### Finding a crystal with a wanted band gap among crystals of space group Immm

The question is which of 10 crystals of space group Immm reaches a band gap of 3.450 eV, with a tolerance of 0.100 eV. LDA calculations in Quantum ESPRESSO 7.5 test one candidate at a time.

The known mean atomic masses of the candidates are listed below.

\begin{tabular}{lr}
\hline
candidate & mean atomic mass (u) \\
\hline
Mg4CdO5 & 29 \\
Sb4Te3S3 & 97 \\
ZrHf2C3 & 81 \\
NiPd2Si6 & 49 \\
Co2NiSi6 & 38 \\
VPt2 & 147 \\
Mg4ZnO5 & 24 \\
Zr2HfO6 & 51 \\
Hf2GeSnO8 & 56 \\
Mg4HgO5 & 38 \\
\hline
\end{tabular}

Earlier results for crystals of space group Immm show that those with a higher mean atomic mass mostly have a smaller band gap, and this guides the choice.

The first candidate is ZrHf2C3, and its band gap comes out as 0.000 eV.

The value falls short, so the next candidate has a lower mean atomic mass: Mg4ZnO5 (24 u), giving 3.514 eV.

It is therefore the crystal that was sought, and no further candidates need checking.